Among 10 films that contain tungsten, I searched for one whose surface energy is 3.468 J/m² to within 0.090 J/m². Each candidate was calculated separately with PET-OMAD-S in UPET. From earlier calculations I already have the mean nearest-neighbour distance for every candidate, as shown in the following table.

```
candidate      crystal structure    film  mean nearest-neighbour distance (Å)
TaNbW2O8(010)               Cmm2   7.0 Å                               1.9355
W2Mo(001)                   Fmmm   6.7 Å                               2.6629
ZrWSi2(010)               Pmc2_1  10.0 Å                               2.5053
W2C(010)                    Pbcn   9.1 Å                               2.0789
AlW2(001)                   Fmmm  19.6 Å                               2.6709
WMo3N2(100)                 Imm2   8.4 Å                               2.0659
NbWO4(100)                 I-4m2   6.0 Å                               1.9400
WMoSi3Ge(010)               Amm2   4.6 Å                               2.5205
VWC(100)                  Pmn2_1   7.4 Å                               2.0006
W2Si3Ge(010)                Amm2   6.9 Å                               2.5525
```

Earlier results for films that contain tungsten show that those with a larger mean nearest-neighbour distance mostly have a higher surface energy. I use this to guide the choice.

My first calculation was for WMo3N2(100). It gave 2.003 J/m².

Since the value falls short of the target, I took W2Si3Ge(010), whose mean nearest-neighbour distance is larger at 2.5525 Å. The result was 2.115 J/m².

The result is below the target. Next came AlW2(001), with a larger mean nearest-neighbour distance of 2.6709 Å, which gave 3.897 J/m².

From a straight line through the last two results, the target lies at a mean nearest-neighbour distance of about 2.6424 Å. The run for W2Mo(001), the nearest remaining candidate at 2.6629 Å, gave 3.522 J/m².

This is the crystal the search was meant to find, and no further candidates need checking.